# A search over crystals of space group I4mm that contain silver for a target formation energy

Take 9 crystals of space group I4mm that contain silver. We look for a formation energy of -0.1308 eV/atom, with a tolerance of 0.0060 eV/atom. We calculate one crystal after another with PBEsol in Quantum ESPRESSO 7.5.

Before any run, we have the mean atomic mass of each candidate. It is listed below.

| candidate | mean atomic mass (u) |
|---|---|
| AgAuSn | 141.2 |
| NaNiAgF4 | 37.9 |
| GaCuAg | 80.4 |
| CuAgSn | 96.7 |
| In2AgSn2 | 115.0 |
| AlAgPtRu2 | 106.4 |
| AlCuAg | 66.1 |
| Al3Cu2Ag2 | 60.5 |
| InCuAg | 95.4 |

Earlier results give us a hint for crystals of space group I4mm that contain silver. Those with a higher mean atomic mass mostly have a higher formation energy as well. We let this guide the choice.

1. Take GaCuAg first. It gives -0.0267 eV/atom.
2. That is too high. So we want a crystal whose mean atomic mass is lower. We take AlCuAg, with a mean atomic mass of 66.1 u. It gives -0.1281 eV/atom.

This is close enough to -0.1308 eV/atom. So this crystal is the one we wanted.